### Finding the biaxial strain in the (010) plane that gives W2MoSi6 (C222) the maximum zone-centre phonon frequency without LO shift we want

Here we're looking for the biaxial strain in the (010) plane that gives W2MoSi6 (C222) a maximum zone-centre phonon frequency without LO shift of 444 cm⁻¹, within 3 cm⁻¹. The calculations are done with LDA in VASP 6.6.1. We can only run it at -3.6, -2.4, -1.2 and 0 %, so those are the settings to pick from.

Starting at 0 %, we get 424 cm⁻¹.

Too low on the first try, and that was at the end of the range, so there is nothing further in that direction. We go to -1.2 %, which comes out at 443 cm⁻¹.

So we're within the tolerance, and that ends the search.